For ScAlO3 (Cm), the density depends on the biaxial strain in the (100) plane. The aim is to find the setting that gives 3.54 g/cm³ within a tolerance of 0.01 g/cm³, and PBEsol calculations in VASP are used for this. The settings at which a calculation may be performed are restricted to -1.5, -0.75, 0, +0.75 and +1.5 %.

At -0.75 %, the calculation yields 3.61 g/cm³. It is known that stretching a crystal usually lowers its density. With the current value too high, the setting is therefore moved to +0.75 %, and 3.56 g/cm³ is obtained.

From a linear estimate based on the last two results, the target should be reached near +1.35 %. The run is therefore made at +1.5 %, the closest setting available, and 3.54 g/cm³ is obtained. Since this lies within the tolerance, no further run is needed.